## A hunt through films with (100) faces for a given minimum direct gap

We look among 11 films with (100) faces for a minimum direct gap of 3.03 eV, within 0.08 eV. The minimum direct gap is computed for a single candidate at a time, using PBE in VASP. Past calculations have worked out the mean nearest-neighbour distance for each of these crystals. The table below collects them.

\begin{tabular}{lrrr}
\hline
candidate & crystal structure & film & mean nearest-neighbour distance (Å) \\
\hline
AlIn2As3(100) & I-4m2 & 4.3 Å & 2.5337 \\
LaLuO3(100) & Pnma & 6.0 Å & 2.1566 \\
Cd3TeSeS(100) & Imm2 & 6.6 Å & 2.6229 \\
LaTaSi2O8(100) & I-4m2 & 6.9 Å & 1.7406 \\
ZrSiO4(100) & I-4m2 & 5.6 Å & 1.7766 \\
Al5As2P3(100) & – & 8 Å, As at the surface & 2.3715 \\
MgSiO3(100) & C2/m & 18.8 Å & 1.7166 \\
TiO2(100) & Pbcn & 4.6 Å & 1.7958 \\
ZnSnO3(100) & C2/m & 19.0 Å & 1.9865 \\
Al3Ga2As3P2(100) & Imm2 & 4.0 Å & 2.3516 \\
GaInAsP(100) & Pmn2\_1 & 8.3 Å & 2.4418 \\
\hline
\end{tabular}

Earlier results for films with (100) faces show a pattern. Those with a larger mean nearest-neighbour distance mostly have a smaller minimum direct gap. This guides the choice of the next candidate.

The search begins with MgSiO3(100). The calculation gives 4.53 eV.

To bring the value down, we need a larger mean nearest-neighbour distance. LaLuO3(100) has 2.1566 Å and gives 3.01 eV.

That is close enough to 3.03 eV. The search among the crystals ends here.